The question here is which of 14 crystals of two elements has a density of 2.459 g/cm³, within 0.300 g/cm³. The density is calculated with PBE in VASP 6.6.1, one candidate at a time.

For each candidate, the mean atomic mass is known in advance, as listed here.

```
candidate  structure  mean atomic mass (u)
TaIn       rock salt                   148
CaSc2         P6/mmm                    43
BeSe        P6_3/mmc                    44
PdGe2           R-3m                    84
SiBr5         P6/mmm                    71
Al4Ag          Im-3m                    43
BSe         P6_3/mmc                    45
Ga2As          P-6m2                    71
HfC         P6_3/mmc                    95
BaH               P1                    69
Al4Ir       P6_3/mmc                    60
TiIn4          Im-3m                   101
ZrTa       CsCl type                   136
Ti3As4         P-4m2                    63
```

Earlier results for crystals of two elements show that those with a higher mean atomic mass mostly have a higher density. This guides the choice of the next candidate.

The first candidate is PdGe2, and its density comes out as 7.997 g/cm³. This is too high, so we turn to a crystal with a lower mean atomic mass: CaSc2, with 43 u. It gives 2.469 g/cm³. This crystal is the one we were looking for, found after two runs.